The aim is to find the biaxial strain in its plane at which the mean nearest-neighbour distance of WS2 (single layer) reaches 2.415 Å, within 0.001 Å. Calculations with Stillinger-Weber in LAMMPS 22 Jul 2025 are used to answer this. Because the runs were restricted to 0, +0.5, +1 and +2 %, intermediate settings are not considered here.

Starting at 0 %, the calculation returns 2.390 Å. As the result is too low and stretching a crystal usually moves its atoms apart, the search moves to +1 %. That run gives 2.402 Å. According to a linear estimate from the last two runs, the target lies at about +2.08 %. A run at the nearest available setting, +2 %, gives 2.415 Å. The result is close enough to the target value of 2.415 Å, so the search ends after three runs.